A search is made among 12 films that contain mercury for an electron affinity of 4.316 eV, within 0.040 eV. One candidate at a time is calculated, with PBEsol in VASP 6.6.1. Earlier calculations give the following values of mean nearest-neighbour distance for the candidates.

| candidate | crystal structure | film | mean nearest-neighbour distance (Å) |
|---|---|---|---|
| KHgSb(11-20) | P6_3/mmc | 9.6 Å | 2.94 |
| ZnCdHgS3(11-20) | P3m1 | 8.0 Å | 2.38 |
| ZnHgS2(11-20) | P3m1 | 7.9 Å | 2.33 |
| HgSe(10-10) | wurtzite | 11.3 Å | 2.61 |
| TlHgSe(001) | – | 7 Å, Tl at the surface | 2.91 |
| Zn5Cd3Hg2O10(11-20) | – | 8 Å, Hg at the surface | 1.97 |
| Hg3Te2Se(100) | I-4m2 | 6.8 Å | 2.71 |
| Hg5TeSe2S2(100) | Imm2 | 4.3 Å | 2.55 |
| Hg2SeS(010) | Cm | 8.5 Å | 2.52 |
| HgPb3Te3Se(010) | Amm2 | 6.1 Å | 2.82 |
| CdHgSeS(11-20) | P3m1 | 6.4 Å | 2.51 |
| CdHgTeS(11-20) | R3m | 4.4 Å | 2.54 |

The choice was guided by earlier results for films that contain mercury: where the mean nearest-neighbour distance is larger, the electron affinity is mostly smaller. The first candidate is ZnCdHgS3(11-20), with an electron affinity of 4.442 eV. To bring the result down, CdHgSeS(11-20) is calculated next, with a larger mean nearest-neighbour distance of 2.51 Å. It gives 4.307 eV. This crystal meets the target. The search was completed in two runs.